Our goal is a crystal with a band gap of 3.3 eV, allowing 0.1 eV either way. There are 14 crystals of space group R3m to choose from, and each calculation, done with HSEsol in VASP, covers one of them. Keep in mind that the geometries come from an earlier relaxation with PBEsol. Each candidate's mean atomic mass is known in advance and listed here.

```
candidate    mean atomic mass (u)
SrEuAsI                     110.4
HgPbTeSe                    153.6
LiTlIBr                     104.5
Si3Sn                        50.7
B2SbAs                       54.6
Si3Ge7                       59.3
Cd3Hg2Se3S2                 103.9
MgZnO2                       30.4
InGaZnO4                     44.8
Al2O3                        20.4
SnPb3Te4                    156.3
ZnAlInO4                     38.7
ScInSeS                      67.7
ZnS                          48.7
```

For crystals of space group R3m, earlier results show the mean atomic mass and the band gap mostly moving in opposite directions, so a higher mean atomic mass suggests a smaller band gap. That guides our choice. As a first try we take InGaZnO4. The calculated band gap is 2.9 eV. Since the result is too low, MgZnO2 comes next. Its mean atomic mass of 30.4 u is lower. The calculation gives 3.3 eV. This crystal meets the target, and we have found it after two runs.